The question for InP (zinc blende) is which biaxial strain in the (001) plane gives a band gap of 0.552 eV within 0.010 eV. Runs with LDA in SIESTA settle it. Only the settings -2, -1, 0, +1 and +2 % can be computed, and the search is restricted to them.

The search begins at 0 %, which gives 0.670 eV. The first value is too high, and one point gives no direction. The run at -1 % returns 0.689 eV. Reversing direction, the run at +2 % returns 0.434 eV. A linear estimate from the last two runs puts the target near +0.6 %. We run at +1 %, the closest available setting, and obtain 0.550 eV. This is within the tolerance, so the search stops here.